Target: a maximum atomic spin moment of 1.626 μB ± 0.100 μB, among 8 crystals of the CsCl type. Each maximum atomic spin moment is calculated individually with LDA in VASP. Structures come from an earlier relaxation with PBEsol.

Earlier calculations give the following values of density of states near the Fermi level for the candidates.

| candidate | DOS within 0.2 eV of the Fermi level (states/eV per atom) |
|---|---|
| TiAu | 1.73 |
| MnW | 1.54 |
| MnPd | 0.67 |
| FeCo | 0.95 |
| CoSi | 0.99 |
| MnFe | 1.28 |
| FeRh | 1.23 |
| VFe | 1.50 |

In earlier results for crystals of the CsCl type, the maximum atomic spin moment is mostly smaller where the density of states near the Fermi level is higher. The search relies on this within these crystals.

We start with MnW. Its maximum atomic spin moment comes out as 0.139 μB. Since the value is too low, we choose FeRh, whose density of states near the Fermi level is lower at 1.23 states/eV per atom. The result is 3.042 μB. A straight line through the last two results puts the target at a density of states near the Fermi level of about 1.38 states/eV per atom. Of the remaining candidates, MnFe comes nearest (1.28 states/eV per atom) and gives 1.565 μB. This is within tolerance: MnFe gives 1.565 μB for a target of 1.626 μB, after three runs.